Controlling the volume per atom of Y2PCl3 (P4/mmm) through the biaxial strain in the (100) plane

The question addressed here was at which biaxial strain in the (100) plane the volume per atom of Y2PCl3 (P4/mmm) would equal 25.43 Å³ to within 0.07 Å³. It was answered with PBEsol calculations in VASP. The grid of settings comprised -1.5, -0.75, 0, +0.75 and +1.5 % only.

The initial setting was 0 %, giving 26.09 Å³. The run so far had given a value that was too high. The next setting, -1.5 %, was taken on the side indicated because stretching a crystal usually gives it more volume. It yielded 25.39 Å³. This lay close enough to the target of 25.43 Å³, and the search stopped after two runs. An interpolation of the results indicated that exactly 25.43 Å³ would be obtained at roughly -1.414 %.